I looked for the pressure at which Ag2Te (F-43m) has a volume per atom of 23.850 Å³, within 0.040 Å³. The runs used PET-MAD-S 1.6 in UPET. We can only run it at 0, 0.5, 1 and 2 GPa.

I started at 0 GPa. That gave 24.044 Å³. We are too high at this point. It is known that pressure lowers the volume per atom. That points to 0.5 GPa, which gives 23.852 Å³. This lies within the tolerance of the target. The search took two runs.